At which biaxial strain in the (10-10) plane does the minimum direct gap of LiTaO3 (R3c) reach 6.478 eV, within 0.009 eV? This is determined by calculations with SCAN0 in VASP 6.6.1. The crystal structures had been relaxed beforehand with r2SCAN. Only the settings -1.6, -0.8, 0, +0.8 and +1.6 % are available for calculation.

Starting at 0 %, a value of 6.438 eV is found. Below target. To learn the direction, +1.6 % is tried next: 6.299 eV. The last two runs, joined by a straight line, put the target near -0.46 %. At -0.8 %, the nearest available setting, 6.457 eV is obtained.

Right direction, too short a step. A run further on, at -1.6 %, gives 6.480 eV. This is within the tolerance, and the search ends. For exactly 6.478 eV, interpolation between runs gives about -1.530 %.

The table below lists each run described above, in the sequence in which it was made.

```
strain (%)  minimum direct gap (eV)
0                             6.438
1.6                           6.299
-0.8                          6.457
-1.6                          6.480
```